Which of 13 crystals that contain indium has a shear modulus of 23.66 GPa, within 2.00 GPa? We calculate the shear modulus for one candidate at a time with MACE-MPA-0 in MACE 0.3.16. Below is the volume per atom for each candidate. These values come from earlier calculations.

| candidate | structure | volume per atom (Å³) |
|---|---|---|
| Mg2InAgS4 | I-42m | 24.2 |
| Sc3GaIn2N6 | R3 | 14.4 |
| AlGa2In3As6 | P1 | 26.6 |
| Mg2InCuSe4 | P1 | 26.2 |
| AlIn5P6 | Cm | 25.6 |
| Al4GaInN6 | Cm | 11.6 |
| AlGa3In4N8 | P-4 | 13.5 |
| AlIn3N4 | P3m1 | 14.7 |
| In3Te4 | Fd-3m | 34.8 |
| YInCu2O4 | C2/m | 15.2 |
| In2CuSn3 | P6_3/mmc | 26.3 |
| AlIn4SbP4 | I-4 | 26.7 |
| GaInPt4 | P-6m2 | 16.3 |

Earlier results for crystals that contain indium show that those with a larger volume per atom mostly have a lower shear modulus. This guides the choice.

The first candidate is AlIn3N4. Its shear modulus comes out as 58.77 GPa. This is too high. So a crystal with a larger volume per atom is next: Mg2InAgS4, with 24.2 Å³. It gives 15.56 GPa. Too low. We pick a candidate with a smaller volume per atom, GaInPt4 (16.3 Å³). The result is 22.53 GPa. This crystal meets the target of 23.66 GPa. The search ends here.